This search targets a Drude plasma energy of 3.41 eV (within 0.01 eV) for TiH2 (I4/mmm), varying the pressure. All runs use r2SCAN in the unnamed plane-wave code. Runs can be performed at 0, 2.5, 5 and 7.5 GPa, but not at any intermediate setting.

Starting at 0 GPa, we obtain 3.25 eV. Our first choice was an extreme setting, and its result was too low. All remaining candidates therefore lie on one side, and 2.5 GPa comes next, with a result of 3.30 eV.

A straight line through the last two runs reaches the target at about 8.0 GPa. The nearest available setting, 7.5 GPa, gives 3.40 eV. That result meets the target of 3.41 eV within the tolerance, and we stop after three runs.